We searched for the share of Cd replaced by Zn at which CdCuAg (Imma) had a lattice parameter c of 6.9729 Å, allowing a deviation of 0.0100 Å. All runs used PBEsol in GPAW 26.7.0. We restricted ourselves to 0, 25, 50, 75 and 100 %, because no calculations could be carried out at any other setting.

We started at 25 % and got 7.1364 Å.

We were above the target and did not yet know the direction, so we tested 75 %. The result was 7.0419 Å.

The value moved toward the target but did not reach it. We went further to 100 %, which gave 6.9707 Å.

This was within the tolerance, so the search stopped here.